Sought: the pressure that gives Ba2N (R-3m) a density of 4.71 g/cm³ ± 0.02 g/cm³. Method: r2SCAN+rVV10. Program: the unnamed code. Calculations are available only at 0, 0.5, 1 and 2 GPa.

The first run, at 0 GPa, gives 4.61 g/cm³. The result is too low. The next setting, 1 GPa, was taken on the side indicated by the fact that pressure raises the density. It gave 4.82 g/cm³.

A straight line through the last two runs reaches the target at about 0.48 GPa. The nearest available setting is 0.5 GPa, which gives 4.71 g/cm³. This satisfies the tolerance for the target value 4.71 g/cm³, and the search ends after three runs.